**Determination of the pressure at which NaNdZr2O6 (Fm-3m) attains a specified volume per atom**

The volume per atom of NaNdZr2O6 (Fm-3m) is to be brought to 13.36 Å³, within 0.07 Å³, by adjusting the pressure. Each run is a PET-OMat-S calculation in UPET. The available runs are limited to the settings 0, 10, 15 and 20 GPa.

The search begins at 0 GPa, which gives 14.11 Å³. Given that pressure lowers the volume per atom, a value that is too high points towards 15 GPa. The run at that setting gives 13.04 Å³. Drawing a straight line through the two latest results gives roughly 10.5 GPa. The run is made at 10 GPa, the nearest available, and returns 13.35 Å³. That result lies within the tolerance, and the search is complete.